## Matching a wanted ionisation energy within films that contain silicon

I searched 12 films that contain silicon for an ionisation energy of 7.039 eV, allowing 0.100 eV either way, calculating one candidate at a time with r2SCAN in VASP.

From earlier calculations I already have the band gap of every candidate. They are listed here:

\begin{tabular}{lrrr}
\hline
candidate & crystal structure & film & band gap (eV) \\
\hline
Si2GeSn(11-20) & R3m & 10.3 Å, H-capped & 1.26 \\
HfSiO4(010) & Cmmm & 13.1 Å & 2.20 \\
Si3As3N(0001) & P6\_3/m & 3.8 Å & 2.42 \\
SiGeSnN4(010) & P2\_1/m & 7.9 Å & 0.46 \\
SiGeSn(11-20) & P3m1 & 4.2 Å, H-capped & 2.16 \\
Ca2Si(111) & antifluorite & 4.1 Å & 0.88 \\
CdSiTeC(11-20) & R3m & 5.8 Å & 0.89 \\
Rb2SiI5Br(100) & I4mm & 3.9 Å & 1.35 \\
LiInSi2O6(001) & C2/c & 7.6 Å & 2.15 \\
Si3Ge2(001) & C2/m & 16.1 Å, H-capped & 1.15 \\
CdAg2SiS4(100) & I-42m & 8.3 Å & 0.51 \\
SiO2(001) & rutile & 8.0 Å & 3.39 \\
\hline
\end{tabular}

Earlier results show that, among films that contain silicon, a larger band gap mostly goes with a higher ionisation energy. This guided which candidate I tried next.

1. First I calculated Si3As3N(0001) and got 6.019 eV.
2. That is too low, so I moved to a crystal with a larger band gap: SiO2(001), at 3.39 eV. It gave 7.090 eV.

That is the crystal I was looking for: SiO2(001), with 7.090 eV, found in two runs.